## PbTiO3 (I4/m): finding the biaxial strain in the (110) plane that gives the wanted volume per atom

The task: find the biaxial strain in the (110) plane at which PbTiO3 (I4/m) has a volume per atom of 15.04 Å³, within 0.03 Å³. We use MACE-MPA-0 in MACE for each run. Keep the available settings in mind. They are -2.25, -1.5, -0.75 and 0 %, and nothing in between.

The first run, at 0 %, gives 15.41 Å³. With the value too high, we look to what we know: stretching a crystal usually gives it more volume. This points to -0.75 %, which gives 15.26 Å³. A straight line through the last two runs reaches the target at about -1.85 %. The nearest available setting is -1.5 %. It gives 15.11 Å³. The value moved toward the target, but not all the way. The next setting is -2.25 %, further on. There we get 14.98 Å³. Neither -2.25 % nor -1.5 % gives a result within the tolerance. These two settings sit next to each other, and 15.04 Å³ lies between what they give. So there is no setting left to try. The nearest result comes from -2.25 %: 14.98 Å³. Joining the two results with a straight line gives about -1.90 % for the target.